At what biaxial strain in the (010) plane is the minimum direct gap of HfSi2SnO8 (P2) equal to 3.272 eV, within 0.010 eV? PBE calculations in GPAW give the answer. The available settings are -1, 0, +1 and +2 %, and no others can be run.

A run at +2 % yields 3.186 eV.

Starting at the extreme setting left a value that is too low. Every remaining setting lies on one side. The next run uses +1 % and gives 3.275 eV.

This is within the tolerance of the target, so the search ends.